I sought the pressure at which the lattice parameter a of Ga2Cu2Se3S (C2) comes to 12.0526 Å with a tolerance of 0.0100 Å, running HSE06 calculations in the unnamed plane-wave code at several settings. The available data are limited to the settings 0, 1, 2, 3 and 4 GPa.

The first run, at 1 GPa, gives 12.2044 Å.

It is known that pressure usually shortens the lattice parameters. With the current value too high, this points me towards 3 GPa, where the result is 12.1037 Å.

A linear estimate from the last two results places the target near 4.0 GPa. I therefore ran at 4 GPa, the closest setting available, which gives 12.0574 Å.

That is close enough to 12.0526 Å, and the search is complete.